Identifying a crystal with a chosen longitudinal speed of sound among crystals of four elements

Using PET-OMat-S in UPET, we calculate the longitudinal speed of sound of 8 crystals of four elements in sequence until one reaches 4.579 km/s within 0.100 km/s. Known values of mean atomic mass for the candidates are as follows.

```
candidate          mean atomic mass (u)
Al5SbAs3P (R3m)                      51
Y2MgNiAu (Cmmm)                      92
Sn2PbTe2Se (P3m1)                   130
Zr2Ti2CuAg (P4mm)                    75
ZnSiAsP (R3m)                        50
BaMnBiP (I4/mmm)                    108
Al2InP2N (I-4m2)                     41
Ga3SbAsP (Imm2)                      73
```

Prior data on crystals of four elements link a higher mean atomic mass with a lower longitudinal speed of sound in most cases. This relation directs the search. The first candidate is Sn2PbTe2Se, with a longitudinal speed of sound of 2.654 km/s. Too low: the next candidate needs a lower mean atomic mass. Y2MgNiAu, at 92 u, yields 3.849 km/s. Drawing a straight line through the last two results suggests a mean atomic mass near 69 u. The nearest remaining candidate is Ga3SbAsP (73 u), giving 4.611 km/s. This crystal meets the target of 4.579 km/s within the tolerance, so the search stops here.